### Finding the pressure that gives RbSrLaTeO6 (F-43m) the lattice parameter a we want

We now use UPET and PET-OMat-S to find out at what pressure the lattice parameter a of RbSrLaTeO6 (F-43m) comes to 8.518 Å, allowing a tolerance of 0.007 Å. Runs are possible at 0, 1.5, 3, 4.5 and 6 GPa, and at no other settings in between or beyond these.

Starting at 1.5 GPa, we obtain 8.586 Å.

With the value currently too high, we can use the fact that pressure usually shortens the lattice parameters. This points us to 3 GPa, which gives 8.552 Å.

The last two runs define a straight line, which crosses the target near 4.5 GPa. The closest setting on offer is 4.5 GPa. It gives 8.519 Å.

This is near enough to 8.518 Å, so we stop after three runs.